**Screening crystals that contain iodine for a chosen effective electron mass**

An effective electron mass of 0.260 mₑ, within 0.010 mₑ, is sought among 8 crystals that contain iodine, calculating the candidates one by one with LDA in GPAW. For each candidate the minimum direct gap is known from earlier calculations and appears in the following table.

| candidate | structure | minimum direct gap (eV) |
|---|---|---|
| CsPbI3 | cubic perovskite | 0.928 |
| Mg2PI | R-3m | 1.351 |
| Cs2SnPbI6 | Pmc2_1 | 2.072 |
| Ag2HgI4 | P-42m | 0.908 |
| BaI2 | Pnma | 2.948 |
| ZnCd2I6 | P-3m1 | 1.772 |
| InI | Cmcm | 0.809 |
| K2ICl | R-3m | 3.692 |

For crystals that contain iodine, earlier results show that a larger minimum direct gap mostly goes with a larger effective electron mass, and this guides the choice.

The search starts with Cs2SnPbI6, which gives 0.466 mₑ.

Since the result is too high, InI is taken next, with its smaller minimum direct gap of 0.809 eV. It gives 0.163 mₑ.

The last two results, joined by a straight line, point to a minimum direct gap of about 1.213 eV. Of the remaining crystals, Mg2PI, with 1.351 eV, is closest and gives 0.258 mₑ.

This crystal matches the target, and the search ends here.